### Which of the crystals of space group Cmmm that contain molybdenum has the Fermi velocity we want

Here we have 11 crystals of space group Cmmm that contain molybdenum, and we want the one whose Fermi velocity is 4.4 ×10⁵ m/s, give or take 0.1 ×10⁵ m/s. The Fermi velocity of each candidate gets calculated with r2SCAN in the unnamed code, one after the other. Earlier calculations have the mean nearest-neighbour distance for all the candidates, listed below.

\begin{tabular}{lr}
\hline
candidate & mean nearest-neighbour distance (Å) \\
\hline
TaCo2Mo & 2.636 \\
NbMo3 & 2.719 \\
TiMo & 2.660 \\
WMo & 2.729 \\
NbCo2Mo & 2.638 \\
TaMo & 2.743 \\
CuRuMo2 & 2.671 \\
W3Mo & 2.738 \\
NbWMo2 & 2.726 \\
AgMo & 2.641 \\
HfMo2N & 2.143 \\
\hline
\end{tabular}

We can lean on earlier results here. For crystals of space group Cmmm that contain molybdenum, a larger mean nearest-neighbour distance mostly comes with a higher Fermi velocity.

The search opens with AgMo, with a Fermi velocity of 6.0 ×10⁵ m/s.

That is too high, so a crystal with a smaller mean nearest-neighbour distance comes next: NbCo2Mo, with a mean nearest-neighbour distance of 2.638 Å. It gives 4.4 ×10⁵ m/s.

So the search is over, since this crystal is the one being looked for.